Locating a prescribed lattice parameter c within crystals of space group I4/mcm that contain tellurium

Which of 11 crystals of space group I4/mcm that contain tellurium has a lattice parameter c of 7.53 Å, within 0.04 Å? The lattice parameter c is calculated with PBEsol in the unnamed plane-wave code, one candidate at a time.

The following table gives the mean atomic mass of each candidate, known before the search.

| candidate | mean atomic mass (u) |
|---|---|
| NaInTe2 | 98.3 |
| GaTe | 98.7 |
| GaTlTe2 | 132.3 |
| InTe | 121.2 |
| AlInTe2 | 99.3 |
| LuTlTe2 | 158.6 |
| KInTe2 | 102.3 |
| LuInTe2 | 136.2 |
| RbInTe2 | 113.9 |
| YTlTe2 | 137.1 |
| TlBiTe2 | 167.1 |

Earlier results for crystals of space group I4/mcm that contain tellurium show that those with a higher mean atomic mass mostly have a larger lattice parameter c. This guides the choice of candidates.

The first candidate is NaInTe2. Its lattice parameter c comes out as 7.12 Å. Below target, so the next candidate is InTe, with a higher mean atomic mass of 121.2 u. It gives 7.05 Å. With InTe, the value moved away from the target instead of toward it. The mean atomic mass is only a rough guide. The search proceeds. Since the value is below the target, the search moves to a higher mean atomic mass. LuTlTe2, at 158.6 u, yields 7.55 Å. The crystal meets the criterion, so no further candidate is needed. Total: three runs.